We want the band gap of Sn (diamond) at 0.713 eV, within 0.050 eV, and need the thickness of a hydrogen-capped film with (110) faces that gets us there. Method: LDA, program: CP2K 2026.2. The available settings are limited to 4.7, 7.1, 9.5 and 11.8 Å, and the answer must be sought among these.

At 11.8 Å the first run comes out at 0.511 eV. First run was at the edge of the available settings, and the value fell short. That leaves only settings on one side to try. Running 9.5 Å next: 0.725 eV. That is within the tolerance, so the search stops here after two runs.